**Finding the thickness of a film with (100) faces that sets the work function of NaSn2 (Fmmm)**

The task is to find the thickness of a film with (100) faces at which NaSn2 (Fmmm) has a work function of 3.335 eV, within 0.010 eV. Each trial is a PBE calculation in CP2K. Before these calculations were made, each structure was relaxed using PBEsol. Runs are available at 4.7, 7, 9.3 and 11.6 Å only, so the answer must be sought among these settings.

Starting at 4.7 Å, the result is 3.632 eV.

The opening run, at an extreme setting, gave too high a value. That leaves settings on a single side. Next is 9.3 Å, with a result of 3.405 eV.

The direction was correct but the distance too small, so 11.6 Å comes next, giving 3.342 eV.

We are within the tolerance, so the search is complete.